# Locating a required maximum zone-centre phonon frequency without LO shift among crystals that contain yttrium

Which of these 13 crystals that contain yttrium reaches a maximum zone-centre phonon frequency without LO shift of 555.1 cm⁻¹, within 20.0 cm⁻¹? Candidates are calculated singly with PBE in SIESTA. Below, volume per atom for each candidate, taken from earlier calculations.

```
candidate             volume per atom (Å³)
Y3GaN4 (P-43m)                       16.75
YInO3 (R32)                          14.26
YZn (CsCl type)                      22.49
YAl2 (cubic Laves)                   20.29
LuYMgOs (F-43m)                      21.41
YTaO4 (P-4m2)                        11.69
YScN2 (P4/mmm)                       13.29
YNbO4 (P-4m2)                        11.76
YAlO3 (R32)                          11.71
YAlAu (half-Heusler)                 24.01
YTiSO2 (P4/mmm)                      14.66
Y2ZrO5 (C2/c)                        14.51
LuYZnOs (F-43m)                      20.08
```

Guide: in earlier results for crystals that contain yttrium, the maximum zone-centre phonon frequency without LO shift is mostly lower where the volume per atom is larger.

The first candidate is Y2ZrO5, with a maximum zone-centre phonon frequency without LO shift of 679.4 cm⁻¹. The result is above the target, so we move to a larger volume per atom and take Y3GaN4, at 16.75 Å³. Result: 562.7 cm⁻¹. This crystal meets the tolerance and ends the search.